Objective: find the strain along [001] under uniaxial stress at which the transverse strain of SnS (Pnma) reaches −0.493 %, within 0.060 %. Method: PBEsol calculations in CP2K 2026.2. Calculations can be carried out for -2, -1, +1 and +2 % only, and at no other setting.

The search starts at +2 %, which gives −0.619 %. Value so far: too low. Known behaviour: a crystal that is stretched in one direction usually shrinks across it. Next setting: +1 %, result −0.307 %. The results for the adjacent settings +1 % and +2 % enclose −0.493 %, yet each lies outside the tolerance. The closest result belongs to +2 % and amounts to −0.619 %. Joining the two results by a straight line gives an estimate of about +1.6 % for the target.